## Matching a wanted Debye temperature among crystals that contain zinc

Among 12 crystals that contain zinc, one is sought whose Debye temperature is 206.4 K, within 9.0 K. Each candidate is calculated in turn, using PET-OMat-S in UPET 0.3.1. The following table collects known values. It lists the volume per atom of each candidate, as found in earlier calculations.

\begin{tabular}{lrr}
\hline
candidate & structure & volume per atom (Å³) \\
\hline
ZrZn3 & Cu3Au type & 16.9 \\
Hf2MnZnO6 & R3 & 12.2 \\
ZnSiSb2 & R3m & 28.7 \\
MgZnCd2Te4 & Aem2 & 34.1 \\
ZnIn2Te2Se2 & Fmm2 & 32.0 \\
TiZnIn2N4 & P-6m2 & 13.6 \\
ZnHg8Te6S3 & P31m & 32.7 \\
MgZnCd2Se4 & I-4 & 27.4 \\
Zn2TeSe & P-4m2 & 26.5 \\
MgZnCd2Te3S & P1 & 31.2 \\
Mg3Zn2Se2S3 & Cm & 23.3 \\
Mg3ZnGe2Sn2N8 & P1 & 13.1 \\
\hline
\end{tabular}

Earlier results for crystals that contain zinc show that those with a larger volume per atom mostly have a lower Debye temperature. This guides the choice. The first candidate is ZnHg8Te6S3. Its Debye temperature comes out as 146.3 K. The result is too low. The next candidate is ZnSiSb2, with a smaller volume per atom of 28.7 Å³. It gives 206.5 K. This crystal fits. Two runs were made in all.